For LaH2 (fluorite), I searched for the pressure that gives a mean nearest-neighbour distance of 2.370 Å within 0.009 Å, using r2SCAN in the unnamed code. The setting can only take the values 0, 2.5, 5 and 10 GPa.

First run, at 0 GPa: 2.453 Å.

The value so far is too high. Since pressure usually brings the atoms closer together, the next setting to try is 2.5 GPa, which gives 2.424 Å.

A straight line through the last two runs hits the target at about 7.2 GPa. The nearest available setting is 5 GPa, which gives 2.398 Å.

The last two runs, joined by a straight line, reach the target at roughly 7.7 GPa. At 10 GPa, the nearest possible setting, the result is 2.354 Å.

The target of 2.370 Å falls between the results for 5 GPa and 10 GPa, which are adjacent settings, and both miss it by more than the tolerance. Best available: 10 GPa, giving 2.354 Å. A straight line between the two reaches the target near 8.2 GPa.